Locating a wanted density of states near the Fermi level among crystals that contain sodium

Among 11 crystals that contain sodium, the search is for a crystal with a density of states near the Fermi level of 0.27 states/eV per atom, within 0.01 states/eV per atom, and the candidates are taken one by one and calculated with vdW-DF-cx using SIESTA. The table below gives the volume per atom of the candidates, taken from earlier calculations.

| candidate | volume per atom (Å³) |
|---|---|
| NaPb3 (Cu3Au type) | 29.34 |
| NaSi (rock salt) | 25.31 |
| NaAg2 (cubic Laves) | 20.48 |
| NaAu2 (cubic Laves) | 20.37 |
| NaAlSi (P4/nmm) | 20.93 |
| Na2MgHg (P6_3/mmc) | 25.19 |
| NaLiNbO2 (P3m1) | 12.74 |
| NaLiNbS2 (P3m1) | 19.57 |
| NaSi (CsCl type) | 20.59 |
| Na2MgCd (P6_3/mmc) | 27.26 |
| Na2ReMoO6 (R-3) | 11.54 |

Among crystals that contain sodium, a larger volume per atom has mostly gone together with a higher density of states near the Fermi level in earlier results, which provides a guide for the search. Starting with Na2MgCd, the calculation gives a density of states near the Fermi level of 0.50 states/eV per atom. With the value too high, the next choice is NaLiNbS2, which has a smaller volume per atom of 19.57 Å³ and gives 0.45 states/eV per atom. The result lies above the target, so the next candidate should have a smaller volume per atom. This is NaLiNbO2, whose volume per atom is 12.74 Å³, and it yields 0.35 states/eV per atom. The result is too high, so a candidate with a smaller volume per atom is needed, and Na2ReMoO6, at 11.54 Å³, gives 0.27 states/eV per atom. This crystal thus meets the target of 0.27 states/eV per atom, which concludes the search.